The aim was to find the pressure at which the density of Co2Ni2Pd (R-3m) reached 10.35 g/cm³, within 0.04 g/cm³. This was determined by calculations with PBEsol in VASP 6.6.1. Runs were possible only at the following settings: 0, 5, 10 and 20 GPa.

Starting at 0 GPa, the calculation gave a value of 9.95 g/cm³.

The current value was too low, and because pressure raises the density, the search turned to the side this implied. At 5 GPa the result was 10.17 g/cm³.

A straight line through the last two results reached the target at about 9.1 GPa. The nearest available setting was 10 GPa, which gave 10.37 g/cm³.

The value was within the tolerance, so the search concluded after three runs.